The question here is at which strain along [0001] under uniaxial stress the Drude plasma energy of CoPtO2 (R-3m) reaches 4.667 eV, within 0.010 eV. We answer it with r2SCAN calculations in the unnamed code. The available settings are limited to 0, +0.75, +1.5 and +2.25 %.

The first run, at +2.25 %, gives 4.583 eV. The value from the first run, made at one end of the range of settings, is too low. The remaining candidates all lie on one side of it. Taking +0.75 % next, we get 4.739 eV. A straight line through the last two runs reaches the target at about +1.44 %. The nearest setting available is +1.5 %, which gives 4.664 eV. This is close enough to the target, and no further runs are needed.